# Determination of the strain along [100] under uniaxial stress at which HfTi3 (Imm2) attains a target density

The strain along [100] under uniaxial stress at which the density of HfTi3 (Imm2) reaches 7.430 g/cm³, within 0.006 g/cm³, was sought by calculations at the PBEsol level with VASP. Runs are available at -2.4, -1.2, 0, +1.2 and +2.4 % only.

The starting point was +2.4 %, for which 7.416 g/cm³ was found. So far the result is too low. It is known that stretching a crystal usually lowers its density. Accordingly, 0 % is chosen as the next setting, and 7.457 g/cm³ is obtained.

A straight line through the last two runs reaches the target at about +1.6 %. The nearest available setting, +1.2 %, was used next and gave 7.434 g/cm³. The target of 7.430 g/cm³ is thus met within the tolerance, and the search is ended after three runs.